We want to find, among 10 crystals of space group R-3m that contain nitrogen, a crystal with an effective electron mass of 1.454 mₑ, allowing 0.030 mₑ either way. The effective electron mass is calculated one candidate after another with PBEsol in GPAW 26.7.0. For each candidate, the band gap has been calculated before, and we gather these values in the table below.

```
candidate   band gap (eV)
Ca2NCl              2.249
MgCN2               3.672
NaN3                4.019
CaCN2               3.527
SrCN2               3.183
Ba2NCl              0.919
ZrSi3Ge2N8          0.696
ZnGeN2              0.740
Zr3Hf3N8            0.609
Zr2Si3GeN8          2.224
```

Earlier results give a useful hint here. For crystals of space group R-3m that contain nitrogen, a larger band gap mostly goes together with a larger effective electron mass, so we can use the band gap of each candidate to guide the choice. Beginning with Ca2NCl, we find 0.572 mₑ. This is too low, so we turn to a crystal with a larger band gap: NaN3, whose band gap is 4.019 eV. It gives 1.470 mₑ. This crystal is therefore the one we were looking for.